We want the share of Cs replaced by Rb at which CsO (Immm) has a mean nearest-neighbour distance of 2.1914 Å, within 0.0030 Å. The calculations for this are done with PBEsol in VASP 6.6.1. Only the settings 0, 16.7, 50, 83.3 and 100 % can be used for the runs, so we have to pick from this list.

Our first run is at 100 %. It gives 2.1484 Å. Here is what we know so far: the first run used the end of the range, and its value is too low. The remaining settings all lie on one side of it. Trying 83.3 % next, we get 2.1514 Å.

We moved in the right direction, but not far enough yet. The next run is at 16.7 %, and it gives 2.1923 Å. This falls within the tolerance, so the search is finished.